At which biaxial strain in the (0001) plane does the band gap of BaTiO3 (R3m) come to 3.963 eV, within 0.020 eV? We settle this by calculations with G0W0@LDA in ABINIT. Before these calculations, all structures were relaxed with PBE. Calculations are available only at the following settings: -2.4, -1.2, 0, +1.2 and +2.4 %.

Starting at -1.2 %, the result is 4.130 eV. Since the result is too high and one point says nothing about the trend, we add a run at 0 %. It gives 4.246 eV. From a linear estimate based on the last two runs, the target should be reached near -2.9 %. The closest setting we can use is -2.4 %, and it yields 3.958 eV. This is close enough to 3.963 eV to end the search, which took three runs in total.